## A mean nearest-neighbour distance target and a screen of crystals that contain bromine

Which of these 10 crystals that contain bromine has a mean nearest-neighbour distance of 2.80 Å, give or take 0.05 Å? One candidate at a time, PBEsol calculations in Quantum ESPRESSO 7.5 answer that.

Already known for every crystal is the mean atomic mass, given in the table below.

| candidate | mean atomic mass (u) |
|---|---|
| K2HBrO (P2_1/m) | 35 |
| Cu2AgBr3 (I-4m2) | 79 |
| TlPbI2Br (P4/mmm) | 149 |
| Cs3SbBr6 (Fm-3m) | 100 |
| BaBr2 (fluorite) | 99 |
| SrBrF (P6_3/mmc) | 62 |
| K2TaBr6 (Fm-3m) | 82 |
| Cs2SnBr3Cl3 (Fmm2) | 81 |
| Na2IBr (P4/mmm) | 63 |
| RbBrO3 (R3m) | 43 |

To pick the next candidate, it helps that earlier results for crystals that contain bromine show the mean nearest-neighbour distance mostly rising with the mean atomic mass: a higher mean atomic mass tends to mean a larger mean nearest-neighbour distance. First up is Cs3SbBr6, which gives 3.14 Å. With the last result too high, Cu2AgBr3 follows (mean atomic mass 79 u, which is lower), and it gives 2.46 Å. From a linear estimate, the target should be near a mean atomic mass of 90 u. Among the remaining crystals, K2TaBr6 (82 u) is closest and gives 2.79 Å. It falls within the tolerance, so the crystal has been found.